This search looked for the pressure that gave WMoO6 (P4mm) a density of 5.67 g/cm³, within 0.01 g/cm³. The density was calculated with PBE, using GPAW. We were able to run the calculations at 0, 1.5, 3, 4.5 and 6 GPa and at no other settings.

The first setting tried was 0 GPa, and the result was 5.40 g/cm³. At this point the value was too low. From physics, pressure raises the density. Following this, 3 GPa was run next and gave 5.56 g/cm³. The last two runs, joined by a straight line, pointed to about 5.1 GPa. Since the nearest available setting was 4.5 GPa, the run was made there. It gave 5.62 g/cm³. A linear estimate from the last two runs put the target at about 5.7 GPa. The closest setting available was 6 GPa, and the run there gave 5.67 g/cm³. This was within the tolerance of the target, so the search ended.